### How we set the density of Ga2O3 (R-3c) by changing the biaxial strain in the (0001) plane

What we set out to find was the biaxial strain in the (0001) plane that brought the density of Ga2O3 (R-3c) to 6.27 g/cm³ within 0.02 g/cm³, using PBEsol calculations in Quantum ESPRESSO 7.5. Only the settings -3, -1.5, 0, +1.5 and +3 % are admissible for the calculations.

Our first try was at +3 %, which came out at 6.17 g/cm³.

At this point the value was too low. We knew that stretching a crystal usually lowers its density, so we moved to 0 %, which gave 6.40 g/cm³.

Going by a straight line through the two latest results, the target sat at roughly +1.7 %. The closest setting on offer was +1.5 %, which came out at 6.28 g/cm³.

This result was close enough to the target of 6.27 g/cm³, and the search ended after three runs.